Among 11 point defects in crystals that contain antimony, which has a substitution energy of 1.8 eV? We accept a deviation of 0.1 eV. The substitution energy comes from r2SCAN calculations in GPAW 26.7.0, one candidate at a time.

Earlier calculations give the change in volume per atom of each candidate:

```
candidate    crystal structure                      defect  change in volume (%)
Al4GaSb2As3               Imm2  Pb-doped, cell of 30 atoms                  2.65
Al4SbAs3                 P-43m   P-doped, cell of 32 atoms                 -2.31
InBSb2                   P-4m2  Sn-doped, cell of 32 atoms                  0.54
AlGaSbAs                   R3m  Pb-doped, cell of 28 atoms                  2.86
Al2GaSb3                  P3m1  Hg-doped, cell of 24 atoms                  1.10
AlIn2Sb2As                P3m1   S-doped, cell of 24 atoms                 -1.67
Al2SbAs                    R3m  Sn-doped, cell of 28 atoms                  0.01
Ga3SbAs2                  P3m1  Ge-doped, cell of 36 atoms                 -1.75
Ga2InBi2Sb                P3m1  Ge-doped, cell of 24 atoms                  1.05
GaIn2Sb2As                P3m1  Sn-doped, cell of 24 atoms                 -0.20
AuSb2                     Pa-3  Pd-doped, cell of 24 atoms                 -1.26
```

Earlier results for point defects in crystals that contain antimony link the two properties: a larger change in volume per atom usually means a higher substitution energy. We use this to choose.

We start with Ge-doped Ga2InBi2Sb, which gives 0.9 eV. Since the value is too low, the next candidate has a larger change in volume per atom. That is Pb-doped Al4GaSb2As3, with 2.65 %. Its result is 1.8 eV. That matches the target of 1.8 eV. The search ends here.